Selecting among crystals that contain indium by their minimum direct gap

We searched 10 crystals that contain indium for a minimum direct gap of 1.2 eV (within 0.1 eV). The minimum direct gap of each candidate was computed in turn with r2SCAN in GPAW. For reference, the table below lists the formation energy of each candidate, taken from earlier calculations.

```
candidate          formation energy (eV/atom)
InAlN2 (P-4m2)                         -0.774
AlIn3As4 (Pm)                          -0.440
Y2AlIn3N6 (Amm2)                       -0.723
ScAlIn2N4 (C2/m)                       -0.740
ZnIn4CdO8 (F-43m)                      -1.709
ScAl2InS6 (Cm)                         -1.331
ScAl2InO6 (Cm)                         -2.922
ZnGaInTe4 (I-4)                        -0.490
RbInTe2 (I4/mcm)                       -0.905
Al3InSe6 (Cm)                          -0.863
```

Earlier results for crystals that contain indium show that those with a higher formation energy mostly have a smaller minimum direct gap, and we use this to guide the choice among them.

Calculating ZnIn4CdO8 first, we find a minimum direct gap of 1.7 eV. Since the value is too high, the next candidate should have a higher formation energy. We chose ScAl2InS6, with -1.331 eV/atom, and found 1.9 eV. The rule of thumb fails for ScAl2InS6, whose result moved away from the target. The formation energy is clearly not all that counts, but we keep going. To bring the result down, we pick a crystal with a higher formation energy, namely Y2AlIn3N6 (-0.723 eV/atom), and obtain 1.2 eV. That result lies within the tolerance, which makes this crystal the one sought. The search took three runs in total.